For PbI2 (single layer), the band gap should come to 2.962 eV, within 0.004 eV, and the task is to find the biaxial strain in its plane that does this. Calculations are made with r2SCAN in GPAW. For reference, the settings that can be run are -1, -0.5, 0, +0.5 and +1 %. Values in between cannot be computed directly.

I start at 0 %, which gives 2.919 eV. That is lower than wanted. A second run at +1 %, to find the direction, gives 2.879 eV. A linear estimate from the last two points puts the target near -1.08 %. I run at -1 %, the closest setting, and get 2.960 eV. This lies within the tolerance of the target, so the search ends here.